Which of these 13 films that contain copper has a work function of 6.41 eV, give or take 0.09 eV? One candidate at a time, revPBE calculations in SIESTA answer that. Here is the mean nearest-neighbour distance for each candidate, taken from earlier calculations:

| candidate | crystal structure | film | mean nearest-neighbour distance (Å) |
|---|---|---|---|
| LaInCu2(110) | – | 7 Å, In at the surface | 2.842 |
| CoCu2(0001) | P-3m1 | 12.7 Å | 2.541 |
| CuAgAuPt3(100) | – | 9 Å, Ag at the surface | 2.713 |
| La3Sc2InCu6(110) | – | 7 Å, Sc at the surface | 2.872 |
| InCuAuPt3(100) | – | 9 Å, In at the surface | 2.704 |
| NiCuAuPt3(100) | – | 9 Å, Ni at the surface | 2.582 |
| CuAu2Pt3(100) | – | 9 Å, Au at the surface | 2.719 |
| Cu2AgSn(010) | P2_1/m | 8.9 Å | 2.713 |
| La3InCu6Pd2(110) | – | 7 Å, Pd at the surface | 2.780 |
| Cu2AuO6(001) | – | 7 Å, Cu at the surface | 2.028 |
| LaCuSbO(100) | P4/nmm | 8.2 Å | 2.441 |
| Cd5Cu2Ag3(11-20) | – | 8 Å, Cu at the surface | 2.754 |
| La3InCu6Au2(110) | – | 7 Å, Au at the surface | 2.802 |

The choice is guided by a trend seen in earlier results for films that contain copper: a larger mean nearest-neighbour distance mostly goes with a smaller work function. Starting with CoCu2(0001), the result is 4.70 eV. With the last result too low, Cu2AuO6(001) follows (mean nearest-neighbour distance 2.028 Å, which is smaller), and it gives 6.47 eV. With that, the search is over, since this crystal meets the target within tolerance.